### Finding the right biaxial strain in the (001) plane for a chosen in-plane stress in CuAg4PdSn2 (Pm)

At which biaxial strain in the (001) plane does the in-plane stress of CuAg4PdSn2 (Pm) reach -1.110 GPa, within 0.200 GPa? Calculations with PBEsol in the unnamed plane-wave code can answer this. Runs were possible at a fixed set of settings only. These were -1.5, -0.75, +0.75 and +1.5 %.

The first run is at +1.5 %. It gives 2.230 GPa.

It is known that more stretching needs more tensile stress. With the value too high, the search turns to +0.75 %. The result there is 1.097 GPa.

Draw a straight line through the last two points. It reaches the target near -0.71 %. At -0.75 %, the nearest option, the result is -0.978 GPa.

This is close enough to the target of -1.110 GPa. The search stops after three runs.